**Selection of a crystal with a target maximum zone-centre phonon frequency without LO shift from crystals of the CsCl type that contain palladium**

Among 8 crystals of the CsCl type that contain palladium, the one with a maximum zone-centre phonon frequency without LO shift of 198 cm⁻¹, within 3 cm⁻¹, was sought. The maximum zone-centre phonon frequency without LO shift was calculated for one candidate at a time with MACE-MPA-0 in MACE 0.3.16. The following table gives the mean nearest-neighbour distance of the candidates, taken from earlier calculations.

```
candidate  mean nearest-neighbour distance (Å)
MnPd                                      2.70
FePd                                      2.65
LiPd                                      2.60
CuPd                                      2.62
NiPd                                      2.59
InPd                                      2.85
TiPd                                      2.76
AlPd                                      2.65
```

Earlier results for crystals of the CsCl type that contain palladium show that those with a larger mean nearest-neighbour distance mostly have a lower maximum zone-centre phonon frequency without LO shift. This relation was used to guide the choice of candidates.

A value of 184 cm⁻¹ was obtained for the first candidate, MnPd.

This result is too low, so a candidate with a smaller mean nearest-neighbour distance was taken next: FePd, with a mean nearest-neighbour distance of 2.65 Å. It gave 178 cm⁻¹.

Against the rule of thumb, FePd led away from the target. The mean nearest-neighbour distance is thus not the sole factor, and further candidates were considered. As the value fell short of the target, CuPd, whose mean nearest-neighbour distance is smaller at 2.62 Å, was calculated next and gave 197 cm⁻¹.

The result matches the target of 198 cm⁻¹, and the search among the crystals was ended.